We want a maximum atomic spin moment of 2.12 μB for LaCrO3 (R-3c), within 0.01 μB. The setting to change is the biaxial strain in the (10-10) plane. All runs are PBEsol calculations in Quantum ESPRESSO 7.5. Only a fixed set of settings can be used. These are -3, -1.5, 0, +1.5 and +3 %.

The first setting is 0 %. It gives 2.15 μB.

The result is too high, and one run cannot tell us which way to move. At +1.5 % we get 2.16 μB.

By a straight line through the last two runs, the target lies near -4.5 %. The nearest setting is -3 %. It yields 2.09 μB.

A linear estimate puts the target at about -1.1 %. We choose the nearest setting, -1.5 %. The run gives 2.12 μB.

The result lies within the tolerance of the target value. We stop.

The table below lists all runs in the order they were made.

```
strain (%)  max. spin moment of an atom (μB)
0                                       2.15
1.5                                     2.16
-3                                      2.09
-1.5                                    2.12
```